Task: find the number of layers at which the minimum direct gap of SnSeS (P3m1) reaches 1.03 eV within 0.04 eV, using LDA calculations in CP2K. The search is restricted to the settings 1, 2, 3 and 5 layers.

At 1 layer: 1.39 eV. With the extreme setting the value is too high, which leaves settings on one side only. 2 layers comes next and gives 1.19 eV. Going on in the same direction, the run at 3 layers gives 1.01 eV. This matches 1.03 eV within the tolerance. The search ends after three runs.